We sought the strain along a shortest lattice vector under uniaxial stress at which the electron affinity of Sb4Te3Se3 (single layer) reaches 4.90 eV, within 0.01 eV, using PBEsol calculations in GPAW. Before these calculations, the structures were relaxed with PBE, which is a different method. Calculations are available only at 0, +0.75, +1.5 and +2.25 %.

A first calculation at 0 % yielded 4.75 eV. Starting at the limit of the range, the first run gave too low a value. The remaining settings all lie on one side of it. Of these, +1.5 % comes next. Its run gives 4.85 eV. From the last two runs, a linear estimate puts the target at about +2.25 %. The run at the nearest setting, +2.25 %, yielded 4.90 eV. This lies within the tolerance of the target value. No further runs are needed.